This search uses PBEsol in VASP to calculate the formation energy of 9 crystals of 5 elements, one at a time, until one comes to -2.429 eV/atom within 0.090 eV/atom. Earlier calculations already give the mean nearest-neighbour distance of each candidate:

| candidate | structure | mean nearest-neighbour distance (Å) |
|---|---|---|
| BaSr2CaZr4O12 | Imm2 | 2.144 |
| Y2Re4Si2BC | C2/m | 2.220 |
| Al5CoCuPt2Ir | Pm | 2.537 |
| MgCdCu4Sn2S8 | P-42m | 2.329 |
| TaNbVC2N | Pm | 2.069 |
| Co2Pt3Ru2Si2Ge2 | P3m1 | 2.433 |
| HfWSiGeO8 | Imm2 | 1.854 |
| Rb2BaMgP2O8 | P-3m1 | 1.851 |
| Cs2AsPH4O8 | Pm | 1.479 |

For crystals of 5 elements, earlier data suggest the mean nearest-neighbour distance and the formation energy mostly rise together: a larger mean nearest-neighbour distance usually means a higher formation energy. This steers the search.

We start with Rb2BaMgP2O8. Its formation energy comes out at -2.620 eV/atom.

The result is below the target. Moving to a larger mean nearest-neighbour distance, we try TaNbVC2N (2.069 Å), which gives -0.444 eV/atom.

A straight line through the last two results puts the target at a mean nearest-neighbour distance of about 1.870 Å. Of the crystals left, HfWSiGeO8 comes nearest, at 1.854 Å, and gives -2.442 eV/atom.

This crystal meets the target, so the search is done.